The target is a volume per atom of 24.631 Å³ for ZnCdSeS (Pmm2), with a tolerance of 0.030 Å³. The setting to be varied is the biaxial strain in the (001) plane. All runs use MACE-MPA-0 in MACE 0.3.16. The choice of setting is limited. A run can be made at -3, -2, -1 and 0 % only.

At 0 %, the starting point, the value is 24.842 Å³. So far the result is too high. It is known that stretching a crystal usually gives it more volume. The search therefore moves to -1 %. The value there is 24.649 Å³. This lies within the tolerance of the target, so the search ends.